Suppose we need the minimum optical phonon frequency of BaSnO3 (cubic perovskite) to be 141.71 cm⁻¹, within 0.50 cm⁻¹. Calculations with r2SCAN in VASP tell us which biaxial strain in the (001) plane achieves this. Calculations are available only at the following settings: -3, -2, -1 and 0 %.

The search opens with a run at 0 %, which gives 131.75 cm⁻¹. The opening run was placed at the edge of the range of settings. Its result fell short of the target, which leaves only the settings on one side to explore. Moving to -2 % gives 138.46 cm⁻¹. Following a straight line through the previous two results leads to about -3.0 %, so the next run is at -3 %. It gives 141.83 cm⁻¹. The result lies within the tolerance of the target value, so no further runs are needed.